## The effective electron mass of ZnGeN2 (R-3m) as a function of the biaxial strain in the (0001) plane

This part of the report searches for the biaxial strain in the (0001) plane that gives ZnGeN2 (R-3m) an effective electron mass of 0.36 mₑ, within 0.01 mₑ, based on calculations with PBEsol in VASP 6.6.1. Only the settings -2.4, -1.2, 0, +1.2 and +2.4 % were available for the runs.

Starting at 0 %, the calculation returns 0.43 mₑ. Because the value is too high and the direction is not yet known, the next run was made at -2.4 %, and it gives 0.36 mₑ. With 0.36 mₑ at -2.4 %, the target of 0.36 mₑ is met, and the search was completed in two runs.